The question here is which of 12 crystals of space group P-4m2 has a product of resistivity and mean free path of 13.55 ×10⁻¹⁶ Ω m², to within 0.60 ×10⁻¹⁶ Ω m². I calculated the product of resistivity and mean free path of the candidates one after another with r2SCAN, using the unnamed plane-wave code. Earlier calculations provide the volume per atom for each of the candidates. These values are collected in the table below.

| candidate | volume per atom (Å³) |
|---|---|
| NbSiC2 | 12.376 |
| VWC2 | 12.089 |
| Zr2AlSb3 | 22.724 |
| TiWC2 | 12.905 |
| In2Ni2SnSb | 19.924 |
| Zr2GaSb3 | 22.609 |
| TaSiC2 | 12.342 |
| MoSiC2 | 11.742 |
| Zr2CuSb3 | 22.177 |
| Zr2PdSb3 | 22.541 |
| WGeC2 | 12.799 |
| WSiC2 | 11.789 |

Among crystals of space group P-4m2, a larger volume per atom has in earlier calculations mostly gone together with a larger product of resistivity and mean free path, and I relied on this to choose the next candidate.

The search opened with MoSiC2, which yielded 7.96 ×10⁻¹⁶ Ω m². Since the result is below the target, the next candidate was In2Ni2SnSb, with a larger volume per atom of 19.924 Å³. This gave 14.87 ×10⁻¹⁶ Ω m². This is too high, so I turned to a crystal with a smaller volume per atom: TiWC2, whose volume per atom is 12.905 Å³. It gave 11.64 ×10⁻¹⁶ Ω m². The search did not yield a crystal with the target value of 13.55 ×10⁻¹⁶ Ω m². From the trend in my results and the rule I followed, the volume per atom of such a crystal should lie between 12.905 Å³ and 19.924 Å³, but no candidate that I have not yet computed falls there. The closest was In2Ni2SnSb, with 14.87 ×10⁻¹⁶ Ω m².